Crystal selection by minimum direct gap among crystals that contain cadmium

Among 13 crystals that contain cadmium, a crystal with a minimum direct gap of 0.412 eV (tolerance 0.100 eV) is sought. Each candidate is calculated separately with PBE in GPAW 26.7.0.

The following table gives the mean atomic mass of every candidate, which is available in advance.

| candidate | structure | mean atomic mass (u) |
|---|---|---|
| MgCdSeS | Pmm2 | 62 |
| CaCdCo4O8 | F-43m | 37 |
| MgCdHg2Se4 | Pmm2 | 107 |
| ZrCdSeC | P3m1 | 74 |
| Na2CdSnO4 | P-6m2 | 43 |
| CdHgS2 | Pmm2 | 94 |
| MnCdSe2 | I-42d | 81 |
| MgZn2CdTe4 | P3m1 | 97 |
| Be3CdSe2S2 | P3m1 | 45 |
| Zn3CdSe2S2 | Cmm2 | 66 |
| MgCdSn3Se5 | Cm | 89 |
| CdSi2SnO7 | C2 | 36 |
| ZnAl4CdO8 | F-43m | 30 |

Among crystals that contain cadmium, a higher mean atomic mass has mostly gone with a smaller minimum direct gap in earlier results. The next candidate is chosen on this basis.

Candidate 1: Be3CdSe2S2. Calculated minimum direct gap: 2.254 eV.

Since the value exceeds the target, the search moves to a higher mean atomic mass. MgZn2CdTe4, at 97 u, gives 0.832 eV.

To lower the result, MgCdHg2Se4 is chosen, whose mean atomic mass is higher (107 u). Its value is 0.199 eV.

Search terminated without result. From the results so far and the search rule, the sought crystal should have a mean atomic mass between 97 u and 107 u. None of the untried candidates falls in this interval. Closest value obtained: 0.199 eV, for MgCdHg2Se4.